Pressure needed for a chosen lattice parameter c in Co2NiPtSi4 (Pm)

The lattice parameter c of Co2NiPtSi4 (Pm) should come to 5.8876 Å, give or take 0.0020 Å. We vary the pressure and compute the lattice parameter c with PET-OMat-S in UPET 0.3.1. The available settings are 0, 1.5, 3, 4.5 and 6 GPa. No other settings can be run.

We start at 0 GPa. The result is 5.9004 Å. So far the result is too high. We know that pressure usually shortens the lattice parameters. This points to 3 GPa, which gives 5.8740 Å. A straight line through the last two runs reaches the target near 1.5 GPa. The closest available setting is 1.5 GPa, which gives 5.8869 Å. This is within the tolerance, so the search ends.